The aim of this part of the work was to locate the biaxial strain in the (100) plane for which the minimum direct gap of Nb2O5 (C2/m) equals 3.50 eV within a tolerance of 0.01 eV. The calculations were carried out with MGGAC in VASP. Structural relaxation had been carried out separately with HSE06 before the properties were computed. Since runs are possible only at -1.5, -0.75, 0, +0.75 and +1.5 %, the answer is restricted to these values.

An initial calculation at +1.5 % yields 3.66 eV.

With the first run at the edge of the range giving too high a value, the search could continue in one direction only, and the run at +0.75 % then gave 3.64 eV.

The last step moved the value in the right direction but not far enough, so we continued to 0 %, which gives 3.60 eV.

A straight line through the last two results reaches the target at about -1.88 %. The nearest available setting is -1.5 %, which gives 3.50 eV.

This value lies within the tolerance, so the search was complete after four runs.